**Search among crystals of three elements for a target Young's modulus**

Which of 12 crystals of three elements has a Young's modulus of 102.97 GPa, within 10.00 GPa? The Young's modulus is calculated with PET-OMat-S in UPET 0.3.1, one candidate at a time. For the candidates, earlier calculations provide the mean nearest-neighbour distance listed here.

| candidate | mean nearest-neighbour distance (Å) |
|---|---|
| MnFeB (Ima2) | 2.1261 |
| PtIr3Sn4 (R3) | 2.7275 |
| VMoB2 (Amm2) | 2.0508 |
| MnNi2Cu2 (I4/mmm) | 2.5010 |
| Ta3MoO6 (R3) | 2.0989 |
| FeNi2Pt (P-3m1) | 2.5162 |
| ScAuP (P-62m) | 2.5728 |
| Ti3TaCu2 (P4/mmm) | 2.7291 |
| ZnPbS2 (P4/mmm) | 2.8078 |
| Ge2SeS (P4/mmm) | 2.7806 |
| CoAgAu2 (C2/m) | 2.7319 |
| Ni6MoSn (Pmm2) | 2.5227 |

Guiding the choice here is a trend from earlier results for crystals of three elements, in which a larger mean nearest-neighbour distance mostly comes with a lower Young's modulus.

The first candidate is VMoB2, with a Young's modulus of 487.81 GPa.

ZnPbS2 follows, as its mean nearest-neighbour distance of 2.8078 Å is larger and the last result was too high. The result is 73.11 GPa.

Using a straight line through the last two results, the target mean nearest-neighbour distance is about 2.7533 Å. Among the remaining candidates CoAgAu2 is closest, at 2.7319 Å, and yields 70.91 GPa.

Contrary to the rule of thumb, the value for CoAgAu2 is further from the target, so more than mean nearest-neighbour distance matters. The search proceeds. PtIr3Sn4 follows, as its mean nearest-neighbour distance of 2.7275 Å is smaller and the last result was too low. The result is 102.52 GPa.

With the target of 102.97 GPa met within the tolerance, this crystal is the one that was looked for.